My aim in this section is to find the pressure at which BN (P6_3/mmc) attains a volume per atom of 8.34 Å³, to within 0.04 Å³. The calculations were done with LDA, using Quantum ESPRESSO. The available data are limited to the settings 0, 1, 2 and 3 GPa.

The run at 2 GPa, with which I began, gives 8.27 Å³. The value so far is too low. Since pressure lowers the volume per atom, I move to 0 GPa, which gives 8.72 Å³. The results at 0 GPa and 2 GPa fall on either side of the target. A run at 1 GPa, between them, gives 8.46 Å³. I have to conclude that none of the available settings is within the tolerance. The results for the neighbours 1 GPa and 2 GPa bracket the target of 8.34 Å³. Of these, 2 GPa comes closest, giving 8.27 Å³. A straight line through the two results would meet the target at roughly 1.6 GPa.

All of the runs discussed so far appear in the table that follows, in the order in which I performed them.

| pressure (GPa) | volume per atom (Å³) |
|---|---|
| 2 | 8.27 |
| 0 | 8.72 |
| 1 | 8.46 |